### Choosing among crystals of three elements to match a set band gap

The aim is to find a crystal among 13 crystals of three elements whose band gap is 1.411 eV, accurate to 0.100 eV. Candidates are run one at a time with revTPSS in VASP. Structures were not relaxed in these runs but taken from a prior relaxation with PBEsol.

Below, each candidate is listed with its known mean atomic mass.

```
candidate         structure  mean atomic mass (u)
In2PbP2                Cmcm                  99.8
CsPbI3     cubic perovskite                 144.2
HfSnO4                P-4m2                  60.2
ScAlN2                 C2/m                  25.0
Ta3Al5W2             P4/mmm                 104.5
Al2Cu5Rh               R-3m                  59.3
CaSb2O6               P-31m                  42.2
LiGaS2                P-3m1                  35.2
SiPbBi2                 R3m                 163.3
NaCrO2                 C2/m                  26.7
Mg2BrCl3              P-6m2                  39.1
CoPdO2                 R-3m                  49.3
SiGeO4               Pmn2_1                  27.5
```

The choice is guided by earlier results for crystals of three elements, in which candidates with a higher mean atomic mass mostly have a smaller band gap.

We start with Ta3Al5W2, which gives 0.000 eV.

Since the value is too low, a crystal with a lower mean atomic mass comes next. That is CoPdO2, at 49.3 u, and it yields 0.000 eV.

Too low, then, so we look for a lower mean atomic mass and pick ScAlN2 (25.0 u). The result is 1.510 eV.

That matches the target of 1.411 eV, and the search stops after three runs.